# Finding the pressure at which BaClF (P4/nmm) reaches a given elastic constant C11

Using PBEsol in Quantum ESPRESSO 7.5, we search for the pressure at which the elastic constant C11 of BaClF (P4/nmm) lies within 3.0 GPa of 102.3 GPa. Runs are available only at 0, 1.5, 3 and 6 GPa, and no intermediate settings may be used.

Our first run is made at 3 GPa, and it gives 93.8 GPa.

The value is below the target. Since one run alone does not show the direction, we try 6 GPa next and obtain 108.5 GPa.

The target of 102.3 GPa falls between the results for 3 GPa and 6 GPa, two neighbouring settings, and neither of these results lies within the tolerance. The nearer is 6 GPa, at 108.5 GPa. If the result changed linearly between the two settings, the target would be reached at about 4.7 GPa.